Which of 12 crystals that contain germanium comes to a net spin moment per atom of 2.595 μB, within 0.100 μB, is found by calculating the candidates one after another with PBE+U in VASP.

Here is the volume per atom for each candidate, as found in earlier calculations.

```
candidate     structure  volume per atom (Å³)
CrAg2GeO5        P4/nmm                  13.6
Eu3Al2Ge4O14       P321                  13.2
Sr2NiGe2O7     P2_12_12                  15.3
Gd3RhSiGe          Pnma                  23.7
Eu3Si3Ge2         P-62c                  25.2
Gd4Pd4Ge3          C2/c                  20.8
FeNi3Ge2O8       P2_1/c                  11.2
GdIr4Ge12          Im-3                  19.3
GdNi5Ge        P6_3/mmc                  13.6
Eu3SiGe            Cmmm                  30.2
K6CoGe2O8           P-1                  19.0
VAg2GeO5         P4/nmm                  13.9
```

Earlier results for crystals that contain germanium show that those with a larger volume per atom mostly have a larger net spin moment per atom as well. This trend guides the choice among the candidates. The first candidate is Sr2NiGe2O7, whose net spin moment per atom comes out at 0.167 μB. Since the value falls short, the search moves to Gd3RhSiGe, whose volume per atom of 23.7 Å³ is larger. It gives 3.637 μB. Following a straight line through the latest pair of results gives a volume per atom of about 21.2 Å³. At 20.8 Å³, Gd4Pd4Ge3 is the closest candidate left, and it gives 2.670 μB. That result lies within the tolerance, which makes this crystal the one being sought. The search ends after three runs.